Selecting the biaxial strain in the (100) plane for a given mean nearest-neighbour distance in HfPtSe4 (P2/m)

For HfPtSe4 (P2/m), the biaxial strain in the (100) plane is to be found at which the mean nearest-neighbour distance equals 2.5813 Å within 0.0010 Å. To this end, a series of calculations is performed in GPAW with PBE+D3(BJ). Runs were possible at -3, -1.5, 0, +1.5 and +3 % only, and the discussion below is confined to these settings.

A first run is made at 0 %, yielding 2.5751 Å.

At +1.5 %, the calculation gives 2.5810 Å. This setting was selected because the preceding value was too low and because stretching a crystal usually moves its atoms apart.

The deviation from the target is within the tolerance. The search is accordingly complete after two runs.